Looking among point defects in crystals that contain niobium for one with a given defect formation energy

The question is which of 8 point defects in crystals that contain niobium has a defect formation energy of 1.95 eV, within 0.20 eV. The defect formation energy is calculated for one candidate at a time with PBEsol in the unnamed code. Earlier calculations already give the outward shift of the neighbours for every candidate, as listed here:

```
candidate   crystal structure                                             defect  mean outward shift of neighbours (Å)
La3NbO7                  Cmcm                       Nb vacancy, cell of 43 atoms                                 0.290
Ta2Nb4C3                   Cm         Nb vacancy (site 1 of 4), cell of 26 atoms                                 0.076
TiNbAl12W2               Pmmm   W-on-Al antisite (site 1 of 6), cell of 32 atoms                                -0.009
K2TaNbO6                   Cm          O vacancy (site 2 of 4), cell of 29 atoms                                 0.071
TaNb3Al12                P2/m  Ta-on-Al antisite (site 3 of 6), cell of 32 atoms                                -0.001
Ti3NbSi3Ge                 Pm         Si vacancy (site 2 of 3), cell of 31 atoms                                -0.028
NbMoN2                  P-6m2                        N vacancy, cell of 35 atoms                                 0.004
Ba2NbGaO6              P4/mmm                Nb-on-Ga antisite, cell of 40 atoms                                -0.041
```

Since earlier results for point defects in crystals that contain niobium show that a larger outward shift of the neighbours mostly comes with a higher defect formation energy, that relation is used to decide which candidate to try.

Starting with the Nb vacancy in Ta2Nb4C3, the calculation gives 5.03 eV.

Being too high, this calls for a candidate with an outward shift of the neighbours that is smaller. The N vacancy in NbMoN2, at 0.004 Å, gives 2.09 eV.

This is the crystal we were looking for, so the search stops here.